The mean nearest-neighbour distance of Sn (Pm-3m) is to reach 2.92 Å, within 0.01 Å, by a suitable choice of pressure. Calculations with PBEsol in Quantum ESPRESSO 7.5 find it. Only the settings 0, 2, 4 and 8 GPa can be used for runs.

The first run, at 0 GPa, gives 3.03 Å. Because pressure usually brings the atoms closer together, a result that is too high calls for 2 GPa next. It gives 3.00 Å.

The last two runs, joined by a straight line, meet the target at about 7.3 GPa. At 8 GPa, the nearest setting, the result is 2.92 Å. The result meets the target 2.92 Å within the tolerance, so no further run is needed.